Using LDA in Quantum ESPRESSO, we looked for the biaxial strain in its plane at which the band gap of Ge2NCl (single layer) comes to 0.69 eV, allowing a deviation of 0.01 eV. Each structure was first relaxed with PBE, and these calculations started from the result. The available runs are restricted to -1, 0, +1 and +2 %, and intermediate settings were not computed.

We started at 0 %, which gives 0.65 eV. That falls short of the target. To learn which way to move, we ran a second calculation at -1 %, with a result of 0.60 eV. From a straight line through the two latest points, the target should lie at about +0.8 %. The closest setting, +1 %, gives 0.70 eV. That is close enough to the target, 0.69 eV, and the search stops here after three runs.